Which of 10 lead-doped crystals that contain selenium has a change in volume per atom of 0.83 %, within 0.10 %? To find out, the change in volume per atom is calculated with r2SCAN+D3(BJ) in VASP 6.6.1, one candidate at a time.

Earlier calculations supply one number per candidate, the distance to the site's neighbours:

| candidate | crystal structure | defect | mean distance to neighbours (Å) |
|---|---|---|---|
| GaIn3Se4 | P3m1 | Pb-doped, cell of 32 atoms | 2.8445 |
| GaSe | P-6m2 | Pb-doped, cell of 32 atoms | 2.7460 |
| Sb2Te2Se | R-3m | Pb-doped, cell of 35 atoms | 3.1085 |
| PtSe2 | CdI2 type | Pb-doped, cell of 27 atoms | 2.7521 |
| Bi3SbTe3Se3 | Cm | Pb-doped, cell of 30 atoms | 3.1305 |
| Ga4TeSe2S | P3m1 | Pb-doped, cell of 32 atoms | 2.7134 |
| Bi4Se3 | R-3m | Pb-doped, cell of 28 atoms | 3.0499 |
| In2TeSe | P6_3mc | Pb-doped, cell of 32 atoms | 2.9687 |
| ScAlSe3 | P3m1 | Pb-doped, cell of 35 atoms | 2.8271 |
| InSe | R3m | Pb-doped, cell of 28 atoms | 2.8678 |

The search is guided by earlier results for lead-doped crystals that contain selenium, in which a larger distance to the site's neighbours usually came with a smaller change in volume per atom.

1. The first candidate is Pb-doped Ga4TeSe2S, with a change in volume per atom of 2.69 %.
2. The result is too high. Aiming lower, we pick a candidate with a larger distance to the site's neighbours, namely Pb-doped ScAlSe3 with 2.8271 Å, and obtain 3.20 %.
3. Contrary to the rule of thumb, Pb-doped ScAlSe3 lands further from the target, a sign that distance to the site's neighbours alone does not decide the outcome. We go on. Since the result is too high, the search turns to Pb-doped In2TeSe, whose distance to the site's neighbours is larger at 2.9687 Å. Its result is 0.82 %.

This is the crystal the search was looking for, found after three runs.